# Matching a required minimum direct gap within crystals with the zinc-blende structure

Which of 10 crystals with the zinc-blende structure has a minimum direct gap of 8.953 eV, within 0.100 eV? The minimum direct gap is calculated with RPBE in Elk, one candidate at a time. The calculations were performed on structures previously relaxed at the PBEsol level. The following table gives the mean atomic mass, already known, for every candidate.

```
candidate  mean atomic mass (u)
BaS                       84.70
AlSb                      74.37
GaN                       41.87
CdTe                     120.00
AlN                       20.49
InP                       72.90
BN                        12.41
SiC                       20.05
ZnSe                      72.18
GaP                       50.35
```

The choice is guided by earlier results for crystals with the zinc-blende structure, in which the minimum direct gap is mostly smaller where the mean atomic mass is higher.

Starting with CdTe, the result is 0.899 eV. As the value lies below the target, BN is selected, having a lower mean atomic mass of 12.41 u. It gives 8.921 eV. The search is ended here, since this crystal is the one sought. It was found after two runs.